Looking through crystals of three elements for a given bulk modulus

Among 9 crystals of three elements, which one reaches a bulk modulus of 88 GPa, to within 2 GPa? Candidates are calculated one by one with PET-OMat-S in UPET.

The volume per atom of each candidate is known from earlier calculations and is listed below.

\begin{tabular}{lrr}
\hline
candidate & structure & volume per atom (Å³) \\
\hline
NiPdBi2 & P-3m1 & 21.4 \\
W3SiC4 & P-43m & 12.4 \\
AlCoAg2 & R-3m & 15.6 \\
LiAl2Ir & Heusler & 13.7 \\
HfPbO3 & cubic perovskite & 14.3 \\
Fe2CoPt & Pmm2 & 12.7 \\
TaNbSi2 & P4/mmm & 17.2 \\
AlNiCu2 & P2/m & 12.0 \\
AlNiCu & Cm & 12.2 \\
\hline
\end{tabular}

Earlier results for crystals of three elements show that those with a larger volume per atom mostly have a lower bulk modulus. This guides the choice of the next candidate.

1. The calculation for AlCoAg2, the first candidate, gives 112 GPa.
2. The result is above the target. I turn to a crystal with a larger volume per atom, TaNbSi2 (17.2 Å³), which gives 145 GPa.
3. Against the tendency, TaNbSi2 moved the value away from the target. Volume per atom is clearly not all that counts. I continue. Since the value is too high, a larger volume per atom is needed. NiPdBi2 has 21.4 Å³ and gives 88 GPa.

So this is the crystal that fits the target of 88 GPa. The search ends after three runs.